The volume per atom of AlIn3As4 (R3m) as a function of share of Al replaced by Ga

For AlIn3As4 (R3m), the share of Al replaced by Ga is sought at which the volume per atom equals 28.21 Å³ within a tolerance of 0.02 Å³. The volume per atom is calculated with MACE-MPA-0 using MACE. Calculations are available only at 0, 33.3, 66.7 and 100 %.

Starting at 33.3 %, the calculation gives 28.11 Å³. Since the result falls short of the target and the direction of the dependence is not yet known, a further run follows at 66.7 %. The result there is 28.22 Å³. This satisfies the tolerance. The search therefore ends, having required two runs in total.